Matching a wanted minimum direct gap within crystals that contain nitrogen

Which of 10 crystals that contain nitrogen has a minimum direct gap of 3.51 eV, within 0.20 eV? The minimum direct gap is calculated with revPBE in GPAW 26.7.0, one candidate at a time. The crystal structures were relaxed beforehand with LDA. Known mean atomic mass of the candidates:

| candidate | structure | mean atomic mass (u) |
|---|---|---|
| Si2GeN4 | P2_1/m | 26 |
| TiSiN2O | Cc | 24 |
| ZrSiN2O | Cc | 33 |
| Ge3N4 | P6_3/m | 39 |
| GaIn3N4 | P6_3mc | 59 |
| Sn3N4 | P6_3/m | 59 |
| SiGeN2O | Cc | 29 |
| Si5GeN8 | I-4 | 23 |
| Si3N4 | P6_3/m | 20 |
| HfSiN2O | Cc | 50 |

The choice is guided by earlier results for crystals that contain nitrogen: where the mean atomic mass is higher, the minimum direct gap is mostly smaller.

1. First candidate: Si3N4, giving 4.54 eV.
2. To bring the value down, SiGeN2O with a higher mean atomic mass (29 u) is calculated next: 4.17 eV.
3. Too high. Next is ZrSiN2O, whose mean atomic mass is higher at 33 u, giving 3.51 eV.

The result is within the tolerance, and this crystal is the one sought.